Using MACE-MPA-0 in MACE, we calculate the Debye temperature of 11 crystals that contain cadmium one by one until a value of 180.88 K, within 10.00 K, is found. For each candidate, the mean nearest-neighbour distance from earlier calculations is given in the table below.

```
candidate,structure,mean nearest-neighbour distance (Å)
Mg3CdO4,Pm,2.009
CdCoO2,Pmmm,2.173
NaCdSi,P4/nmm,2.892
MgCdSi2As2P2,C2,2.380
Ca3Li3CdPb,R-3m,3.367
Cd2SiGeO6,P2_1/c,1.929
MnCd3S4,Pmm2,2.498
Cd3Ni2Ag2Sn3,Pm,2.706
PrMgCd2,Heusler,3.191
CaZn2CdO4,Amm2,2.057
TiCdSO2,P4/mmm,2.192
```

Earlier results for crystals that contain cadmium show a tendency for the Debye temperature to be lower when the mean nearest-neighbour distance is larger. This is used to guide the selection. A first calculation for CaZn2CdO4 yields 282.84 K. This is too high, so a crystal with a larger mean nearest-neighbour distance comes next: MgCdSi2As2P2, whose mean nearest-neighbour distance is 2.380 Å. It gives 317.04 K. The calculation for MgCdSi2As2P2 does not follow the rule of thumb, since the result moves away from the target. Other factors besides the mean nearest-neighbour distance matter, so we continue. Since the result is too high, the next candidate should have a larger mean nearest-neighbour distance. We choose NaCdSi, with 2.892 Å, and obtain 224.59 K. A straight line through the last two results puts the target at a mean nearest-neighbour distance of about 3.134 Å. Of the crystals left, PrMgCd2 comes nearest, with 3.191 Å, and gives 214.80 K. The result lies above the target. Moving to a larger mean nearest-neighbour distance, we calculate Ca3Li3CdPb (mean nearest-neighbour distance 3.367 Å) and find 183.54 K. With this result, the crystal sought has been found, after five runs in total.